Which of 10 crystals that contain barium has a minimum direct gap of 3.84 eV, within 0.08 eV? The minimum direct gap is calculated for one candidate at a time. The calculations use PBEsol in GPAW. Before these calculations, the structures were relaxed. The method for that step was LDA.

No calculation is needed for the mean atomic mass. It is known for every candidate, as listed.

| candidate | mean atomic mass (u) |
|---|---|
| BaTiO3 (cubic perovskite) | 46.6 |
| BaZr2PbO6 (P4/mmm) | 62.3 |
| Ba4TiSnO8 (C2/m) | 60.3 |
| BaSrHf2O6 (P4/mmm) | 67.8 |
| Ba2LiLaTi4O12 (I4/mmm) | 40.2 |
| BaSrHf2O6 (Amm2) | 67.8 |
| Ba4HfSnO8 (C2/m) | 69.6 |
| Ba4Zr3HfO12 (Im-3m) | 59.7 |
| BaSrTi2O6 (Fm-3m) | 41.7 |
| Ba2TiSnO6 (Fm-3m) | 53.7 |

Among crystals that contain barium, a higher mean atomic mass mostly goes with a larger minimum direct gap. Earlier results show this. We use it to pick the next candidate.

Ba4Zr3HfO12 is calculated first. The result is 3.31 eV.

The value falls short. So the search moves to a higher mean atomic mass. Next is BaSrHf2O6 (P4/mmm), with 67.8 u. It yields 3.82 eV.

This crystal meets the target of 3.84 eV. The search is complete.